Adjusting biaxial strain in the (001) plane to reach a chosen volume per atom in InBiO3 (Pnma)

The question was at which biaxial strain in the (001) plane the volume per atom of InBiO3 (Pnma) came to 14.68 Å³, within 0.02 Å³. This was answered by PBE calculations in VASP. The runs were limited to 0, +1, +2 and +3 %. No other settings were possible.

A first calculation at 0 % gave 14.22 Å³.

Result too low. Because stretching a crystal usually gives it more volume, the search moved to +1 %, which returned 14.38 Å³.

A straight line through the last two runs reached the target at about +2.9 %. The nearest available setting was +3 %, which gave 14.69 Å³.

That met the target within the tolerance. The search was closed after three runs.